The task is to find which of 10 crystals of space group Pc that contain oxygen has a minimum direct gap of 0.87 eV, within 0.10 eV. The minimum direct gap is calculated for one candidate at a time with PBE in VASP 6.6.1. Values of volume per atom for each candidate, from earlier calculations, are listed below.

| candidate | volume per atom (Å³) |
|---|---|
| ZrWN2O2 | 11.28 |
| HfWO5 | 14.20 |
| WPbO5 | 14.47 |
| HfSiO4 | 9.94 |
| LuTaO4 | 12.30 |
| ZrTiO4 | 11.21 |
| ZrSnO4 | 12.19 |
| WSnO5 | 14.16 |
| Na2ZnSiO4 | 13.03 |
| HfGeO4 | 10.70 |

Among crystals of space group Pc that contain oxygen, a larger volume per atom has mostly been found together with a smaller minimum direct gap in earlier results. This trend is used to select candidates.

For ZrWN2O2, the first candidate, the calculated minimum direct gap is 1.33 eV.

Since the value is above the target, ZrSnO4 is chosen next for its larger volume per atom of 12.19 Å³. It yields 2.90 eV.

For ZrSnO4, the value shifted in the wrong direction. The volume per atom therefore does not determine the result alone, and further candidates are needed. Since the value is above the target, WPbO5 is chosen next for its larger volume per atom of 14.47 Å³. It yields 0.92 eV.

The result matches the target, which identifies this crystal as the one sought and ends the search.